We are looking for a crystal among 9 crystals of space group P1 whose band gap is 2.50 eV, to within 0.10 eV. Each candidate is calculated with PBE in CP2K 2026.2, one after the other.

Below is the mean atomic mass of each candidate, which is available before any of the new calculations.

| candidate | mean atomic mass (u) |
|---|---|
| Pd4BiAs2PBr4 | 94.59 |
| SiGeS3O | 35.48 |
| Si3GeSeN4O | 30.79 |
| ZrTiSi2O8 | 26.94 |
| AlGa2In3As6 | 80.03 |
| AlGa5Sb2As4 | 76.57 |
| Mg4Si2GeSnN8 | 28.55 |
| Ge2SnS4O2 | 47.13 |
| GaInSiGeO7 | 36.11 |

Earlier results for crystals of space group P1 show that those with a higher mean atomic mass mostly have a smaller band gap. We use this to guide the choice of candidates.

Our first calculation was for Si3GeSeN4O. Its band gap is 3.36 eV. Too high. We therefore moved to a higher mean atomic mass and took Ge2SnS4O2, with 47.13 u. It yields 1.31 eV. A straight line through the last two results puts the target at a mean atomic mass of about 37.64 u. Of the remaining candidates, GaInSiGeO7 (36.11 u) comes nearest, and it gives 2.45 eV. That matches the target of 2.50 eV within the tolerance, and the search ends after three runs.